**What biaxial strain in the (0001) plane brings the volume per atom of Si7Ge (R3) to a target value**

The question is at which biaxial strain in the (0001) plane the volume per atom of Si7Ge (R3) reaches 18.500 Å³, within 0.030 Å³. I answered it with calculations using PBEsol in the unnamed code. Keep in mind that calculations could only be done for 0, +0.8, +1.6 and +2.4 %.

I began at 0 % and got 18.275 Å³.

The value so far is too low. Since stretching a crystal usually gives it more volume, the next setting to try is +0.8 %, which gave 18.492 Å³. Close enough: the result is within tolerance, and two runs were needed in total.